This search goes through 14 crystals of three elements to find a band gap of 1.109 eV within 0.200 eV. The calculations use LDA in Quantum ESPRESSO, one candidate at a time. All crystal structures had previously been relaxed using PBE.

The candidates and their known mean atomic masses are listed below.

| candidate | structure | mean atomic mass (u) |
|---|---|---|
| Pd6SiGe2 | P-6 | 90 |
| TaNbSe5 | Pm | 96 |
| Ti3AlN4 | Pm-3m | 28 |
| V3In3N8 | Pm | 44 |
| MgBeO2 | P3m1 | 16 |
| Cs2BaSi4 | Ima2 | 74 |
| Al3BiO6 | Cm | 39 |
| Pb5Te4S | I4/mmm | 158 |
| YSc2N3 | Immm | 37 |
| NaLiC2 | C2/c | 13 |
| Nb2Ni3Ag | R-3m | 78 |
| LaBO3 | P2_1/m | 40 |
| Cs3NbO8 | I-42m | 52 |
| In2SbN | P3m1 | 91 |

Among crystals of three elements, a higher mean atomic mass mostly goes with a smaller band gap. This is known from earlier results. We use it to choose the next candidate.

For MgBeO2, the first candidate, the band gap is 4.433 eV. Since the value is too high, TaNbSe5 is taken next for its higher mean atomic mass of 96 u. The result is 0.000 eV. The value lies below the target. The next choice is Cs2BaSi4, with a lower mean atomic mass of 74 u. It gives 1.087 eV. At 1.087 eV, Cs2BaSi4 meets the target of 1.109 eV, after three runs.